We run VASP with PBEsol on SiGeAs2O (Cc) and change the biaxial strain in the (100) plane until the band gap lands on 0.62 eV, within 0.01 eV. We can only run calculations at -3.6, -2.4, -1.2 and 0 %, so those are the settings we have to work with.

We start at 0 % and get 0.68 eV.
Starting at an end of the range, we get a value that is too high. That leaves one direction to search in. -1.2 % comes next and gives 0.62 eV.
This one lands close enough to 0.62 eV, inside the tolerance, and the search ends.